# Finding the biaxial strain in the (0001) plane that gives MgCdSiGeO6 (R3) the wanted minimum direct gap

The goal is a minimum direct gap of 4.4 eV for MgCdSiGeO6 (R3), within 0.1 eV. We change the biaxial strain in the (0001) plane and calculate the minimum direct gap with r2SCAN, using VASP. Pick the setting from this list: -3, -1.5, 0, +1.5 and +3 %. Other values cannot be run.

The search starts at 0 %, with a result of 4.0 eV. Too low. With only one run, the direction is unknown. So we try +3 % next and get 3.5 eV. A linear estimate from the last two runs gives about -2.4 %. The nearest setting available is -3 %. There we get 4.4 eV. That meets the target of 4.4 eV. No more runs are needed.